The question is which of 12 crystals that contain indium has a Young's modulus of 57 GPa, within 7 GPa. Candidates were calculated one after another with PET-OMAD-S using UPET 0.3.1.

The formation energy of each candidate, as known from earlier calculations, is listed in the following table.

```
candidate    structure  formation energy (eV/atom)
In4BiP3          P-43m                       -0.08
V4InC3        P6_3/mmc                       -0.52
Al2GaIn2As5        R3m                       -0.29
Y4InPd4Bi         P4/m                       -0.91
Ga4In3N7           R3m                       -0.28
GaIn3N4          P-43m                       -0.13
ZnGaInTe4          I-4                       -0.33
Al2In3Sb3P2       Imm2                       -0.15
AlGa4InN6           P3                       -0.65
InAu         NiAs type                       -0.22
Ga2InN3           P3m1                       -0.34
GaIn2AsP2           Cm                       -0.24
```

In the search, use was made of the tendency, seen in earlier results for crystals that contain indium, of a higher formation energy to go mostly with a lower Young's modulus.

First, GaIn2AsP2 was calculated, yielding a Young's modulus of 81 GPa.

The target having been exceeded, Al2In3Sb3P2 was chosen for its higher formation energy of -0.15 eV/atom. Its calculation gave 60 GPa.

The search was accordingly concluded, this crystal being the one that was looked for.